Our goal is a band gap of 1.234 eV, within 0.200 eV, and the candidates are 10 crystals of four elements. Each is calculated separately with HSE06@PBE using GPAW 26.7.0. The structures used here were not relaxed with the same method but had been relaxed beforehand with PBE. The following table gives the known mean atomic mass of each candidate.

| candidate | structure | mean atomic mass (u) |
|---|---|---|
| Cs2Li2SiO4 | P-1 | 41.31 |
| Cd2SiSnN4 | Pc | 53.46 |
| Mg8As4Br3Cl | R-3m | 48.08 |
| MgSn4Te2Se3 | Cm | 99.13 |
| Ba2Hf2H3N3 | P-4m2 | 67.67 |
| SiGe3Sn4O16 | Pmm2 | 40.70 |
| NaLiCl2O8 | Amm2 | 19.07 |
| Rb2LaLuS4 | C2/m | 76.63 |
| NaLiTa2O6 | Cmmm | 48.78 |
| ZnCd3Te2Se2 | Cm | 101.97 |

For crystals of four elements, earlier results suggest that the mean atomic mass and the band gap tend to move in opposite directions: a higher mean atomic mass mostly comes with a smaller band gap. This guides the choice of candidates.

Taking Cd2SiSnN4 first, we obtain 1.601 eV. Being above the target, the result points toward a higher mean atomic mass, so we calculate Ba2Hf2H3N3 (67.67 u) and find 2.447 eV. Ba2Hf2H3N3 brings the value further from the target, contrary to the guide. The mean atomic mass is therefore not all that counts, and the search continues. Since the value lies above the target, we turn to a crystal with a higher mean atomic mass, namely Rb2LaLuS4 with 76.63 u, and obtain 3.385 eV. The calculation for Rb2LaLuS4 goes against the rule of thumb, since the result moved away from the target. Other factors besides the mean atomic mass matter, but we continue the search. Because the last value is too high, the next candidate should have a higher mean atomic mass. ZnCd3Te2Se2, at 101.97 u, is chosen and yields 1.097 eV. This crystal is therefore the one the search was looking for.